The task is to find, among 8 crystals that contain sulfur, one with a formation energy of -0.51 eV/atom ± 0.01 eV/atom. Candidates are calculated one by one with PBE+D3(BJ) in ABINIT 10.8.3.

The mean atomic mass of each candidate is listed below. These values are already known.

```json
[
  {"candidate": "Al4Te2SeS", "structure": "Cm", "mean atomic mass (u)": 59.3},
  {"candidate": "Ge2SeS3", "structure": "P3m1", "mean atomic mass (u)": 53.4},
  {"candidate": "Ga2In2Te3S", "structure": "R3m", "mean atomic mass (u)": 98.0},
  {"candidate": "In4Te2SeS", "structure": "Cm", "mean atomic mass (u)": 103.2},
  {"candidate": "In3Se2S", "structure": "Cm", "mean atomic mass (u)": 89.1},
  {"candidate": "Ga4Te2SeS", "structure": "Cm", "mean atomic mass (u)": 80.6},
  {"candidate": "Sb2TeSeS", "structure": "Pm", "mean atomic mass (u)": 96.4},
  {"candidate": "GaS", "structure": "R3m", "mean atomic mass (u)": 50.9}
]
```

In crystals that contain sulfur, mean atomic mass and formation energy mostly rise together, according to earlier results. So a higher mean atomic mass points to a higher formation energy. This guides the choice.

First comes In4Te2SeS, with a formation energy of -0.39 eV/atom.

The result is above the target, so a crystal with a lower mean atomic mass comes next. This is In3Se2S, with 89.1 u. Its result is -0.51 eV/atom.

This crystal is the one sought. No further candidates need checking.